## Finding the biaxial strain in the (001) plane at which WMo (Cmmm) reaches a target mean nearest-neighbour distance

At which biaxial strain in the (001) plane does the mean nearest-neighbour distance of WMo (Cmmm) come to 2.705 Å, within 0.005 Å? This was determined from EAM calculations in LAMMPS. Within this study, runs can be made at -3.6, -2.4, -1.2 and 0 % and at no other setting.

The first run, at -2.4 %, gives 2.673 Å. At this stage the result was too low. It is known that stretching a crystal usually moves its atoms apart, so 0 % was chosen next, giving 2.739 Å. From a straight line through the two most recent points, the target lies at roughly -1.2 %. At -1.2 %, the closest setting available, we obtain 2.706 Å. Since this result is within the tolerance, no further runs were needed. In total, the search took three runs.